## A search over crystals of space group Pmm2 for a given mean nearest-neighbour distance

The question here is which of 10 crystals of space group Pmm2 has a mean nearest-neighbour distance of 2.545 Å, within 0.008 Å. The mean nearest-neighbour distance is calculated with PET-OMat-S in UPET 0.3.1, one candidate at a time.

The mean atomic mass of each candidate is already known and is listed below.

| candidate | mean atomic mass (u) |
|---|---|
| TiAgIrMo | 111.0 |
| Ni6MoSn | 70.9 |
| ZrTaSiGe | 93.2 |
| In4SbAs2P | 95.2 |
| TaNb3P4 | 72.9 |
| Fe2CoNi3Pd2 | 69.9 |
| TiNi3Cu3W | 74.8 |
| FeCo6Pd | 64.5 |
| Ba2NbAlO6 | 49.1 |
| HfTi2VSi4 | 54.7 |

What helps here is that, for crystals of space group Pmm2, earlier results show a higher mean atomic mass mostly going with a larger mean nearest-neighbour distance. I picked candidates on that basis. First came FeCo6Pd. Its mean nearest-neighbour distance came out at 2.467 Å. Since the result is below the target, I moved to a higher mean atomic mass and took TaNb3P4 (72.9 u), which gave 2.548 Å. Since that is close enough to 2.545 Å, this crystal is the one the search was meant to find, and the search ends after two runs.